Among 12 crystals that contain caesium, we search for one with a mean nearest-neighbour distance of 2.869 Å, within 0.020 Å. Candidates are calculated one at a time with HSE06 in the unnamed plane-wave code. For all candidates, the mean atomic mass is known beforehand:

```
candidate             mean atomic mass (u)
Cs4TlCl5 (I4)                           91
CsBaBr3 (Pnma)                         102
CsNbO3 (P4mm)                           55
CsPbBr3 (Pnma)                         116
Cs2Sn2Br5Cl (Pmc2_1)                    94
Cs4Sn4Br5Cl7 (Pm)                       83
CsIBr2 (R-3m)                          105
CsGeBr3 (Pnma)                          89
CsSnCl3 (Pnma)                          72
Cs4Sn4BrCl11 (Pm)                       74
CsSrBr3 (Pnma)                          92
CsSnBr3 (Pnma)                          98
```

Earlier results for crystals that contain caesium show that those with a higher mean atomic mass mostly have a larger mean nearest-neighbour distance, which guides the choice.

We start with Cs4Sn4Br5Cl7, which gives 2.917 Å. Too high, so we move to a lower mean atomic mass: Cs4Sn4BrCl11, with 74 u, gives 2.861 Å. With the target of 2.869 Å met within tolerance, this crystal ends the search. In total, two runs were made.